I looked for a crystal among 15 crystals that contain oxygen whose band gap is 3.3 eV to within 0.2 eV, computing one at a time with PBEsol in SIESTA 5.4.2. Earlier calculations give the formation energy of each candidate:

| candidate | structure | formation energy (eV/atom) |
|---|---|---|
| Na2Ni3SbO8 | R-3m | -1.15 |
| LiGaO2 | Cmmm | -2.04 |
| Al2O3 | Pnma | -2.83 |
| ScAsO4 | Cmmm | -2.16 |
| Nb4TlO5F | P4/mmm | -2.28 |
| Na2TaNbO6 | Pmm2 | -2.72 |
| HfTiO4 | I-4m2 | -3.49 |
| Al2O3 | C2/m | -3.05 |
| NaCrO2 | C2/m | -2.05 |
| LuScSiGeO7 | P1 | -3.06 |
| BaSrZr2O6 | Imm2 | -3.52 |
| CaZrSO2 | P4/mmm | -2.74 |
| MgFe4NiO8 | F-43m | -1.47 |
| ZrGeO4 | P2_1/c | -2.50 |
| VAlSe2O2 | Cmmm | -1.44 |

Earlier results for crystals that contain oxygen show that a higher formation energy mostly goes with a smaller band gap, which guides the choice here. I started with Nb4TlO5F. Its band gap comes out as 0.0 eV. As the value fell short of the target, BaSrZr2O6, whose formation energy is lower at -3.52 eV/atom, was calculated next and gave 3.4 eV. It matches 3.3 eV, which ends the search after two runs.